Matching a target surface energy among films with (11-20) faces

Which of 13 films with (11-20) faces has a surface energy of 1.657 J/m², within 0.080 J/m²? The surface energy is calculated for one candidate at a time with PET-MAD-S 1.6+D3(BJ) in UPET.

Earlier calculations provide the mean nearest-neighbour distance of every candidate. The table shows them.

| candidate | crystal structure | film | mean nearest-neighbour distance (Å) |
|---|---|---|---|
| Al2InBP4(11-20) | P3m1 | 5.6 Å | 2.205 |
| KZnP(11-20) | P6_3/mmc | 8.1 Å | 2.540 |
| ScAl2InN4(11-20) | R-3m | 6.2 Å | 1.944 |
| Al2PN(11-20) | P3m1 | 6.9 Å | 1.952 |
| Zn4CdSe5(11-20) | R3m | 8.1 Å | 2.417 |
| Al2CS(11-20) | R3m | 3.4 Å | 1.998 |
| Zn3Cd2S5(11-20) | R3m | 7.8 Å | 2.317 |
| GaAl3N4(11-20) | P3m1 | 7.9 Å | 1.841 |
| GaInN2(11-20) | P3m1 | 8.4 Å | 1.954 |
| Zn2BeHg2Te5(11-20) | R3m | 6.6 Å | 2.595 |
| Sr2SO(11-20) | R-3m | 5.9 Å | 2.563 |
| ZnInAsSe(11-20) | R3m | 12.5 Å | 2.468 |
| SrMg2Bi2(11-20) | P-3m1 | 4.8 Å | 2.944 |

Among films with (11-20) faces, those with a larger mean nearest-neighbour distance mostly have a lower surface energy. Earlier results show this. The search uses it.

1. Al2InBP4(11-20) goes first and gives 0.772 J/m².
2. Since this falls short of the target, the search moves to a smaller mean nearest-neighbour distance. GaAl3N4(11-20) has 1.841 Å and gives 2.589 J/m².
3. The linear estimate from the last two results is a mean nearest-neighbour distance of about 2.028 Å. Among the remaining candidates, Al2CS(11-20) is nearest, with 1.998 Å. The result is 0.908 J/m².
4. A straight line through the last two results reaches the target at a mean nearest-neighbour distance near 1.928 Å. The closest candidate still left is ScAl2InN4(11-20) (1.944 Å), which gives 2.632 J/m².
5. The value is too high. So the next pick is GaInN2(11-20), whose mean nearest-neighbour distance is larger, at 1.954 Å. It gives 1.617 J/m².

This is the crystal sought. The search took five runs.